Screening crystals of four elements for a given formation energy

This section identifies which of 12 crystals of four elements reaches a formation energy of -0.865 eV/atom to within 0.100 eV/atom. Each candidate is calculated in turn with PBEsol in VASP. Earlier calculations give the mean nearest-neighbour distance for every candidate, as listed in the following table.

```
candidate            mean nearest-neighbour distance (Å)
MnCr3GaIn (P4mm)                                    2.46
Cs4MgAs2Cl12 (R-3m)                                 2.65
Nb3Co3SiGe2 (P-62m)                                 2.44
Zr4Nb2C3N3 (Pm)                                     2.25
AlGaCu2Te4 (Pc)                                     2.57
Cd2Si2SbAs3 (C2)                                    2.46
ScCo3Rh3P4 (Pm)                                     2.27
Mg2HfSiO6 (Cc)                                      1.83
Ba3Sc2HfO9 (P-3m1)                                  2.24
PdWMoSi3 (Amm2)                                     2.56
Ba3CaTa2O9 (P-3m1)                                  2.18
Sc3CuAu2Si3 (Amm2)                                  2.55
```

Earlier results for crystals of four elements show that those with a larger mean nearest-neighbour distance mostly have a higher formation energy. This guides the choice of candidates. The calculation begins with PdWMoSi3 and yields -0.143 eV/atom. This is above the target, so a crystal with a smaller mean nearest-neighbour distance is next: Nb3Co3SiGe2, with 2.44 Å. It gives -0.555 eV/atom. A straight line through the two most recent results meets the target at a mean nearest-neighbour distance near 2.35 Å. The nearest remaining candidate, ScCo3Rh3P4 with 2.27 Å, gives -0.902 eV/atom. This crystal meets the target, and no further candidates are examined.